This search runs through 11 films with (10-10) faces to find an electron affinity of 3.93 eV, allowing 0.09 eV. Calculations with PBEsol in Quantum ESPRESSO 7.5 are done for one crystal at a time.

Earlier calculations provide the following band gap for the candidates.

\begin{tabular}{lrrr}
\hline
candidate & crystal structure & film & band gap (eV) \\
\hline
BaCl2(10-10) & P-62m & 20.8 Å & 4.49 \\
AlP(10-10) & wurtzite & 13.4 Å & 1.64 \\
SrCa2F6(10-10) & P-3m1 & 10.2 Å & 5.89 \\
Zn2SeS(10-10) & P6\_3mc & 6.7 Å & 1.74 \\
AlGaCu2O4(10-10) & P-3m1 & 10.1 Å & 0.96 \\
GaP(10-10) & wurtzite & 6.6 Å & 1.41 \\
Cs3RbI2Br2(10-10) & R-3m & 7.4 Å & 2.93 \\
Cd4TeSe3(10-10) & – & 15 Å, Te at the surface & 0.57 \\
YAuO2(10-10) & P6\_3/mmc & 6.1 Å & 2.79 \\
SiO2(10-10) & R32 & 4.6 Å & 3.67 \\
Li2ZrF6(10-10) & P-31m & 12.9 Å & 6.78 \\
\hline
\end{tabular}

Among films with (10-10) faces, a larger band gap has mostly gone with a smaller electron affinity in earlier results. The choice of candidates follows this.

The first candidate is BaCl2(10-10). Its electron affinity comes out as 2.35 eV. To raise the value, a candidate with a smaller band gap is taken: GaP(10-10), at 1.41 eV. The result is 3.90 eV. The result matches the target of 3.93 eV within the tolerance. This crystal is the one looked for.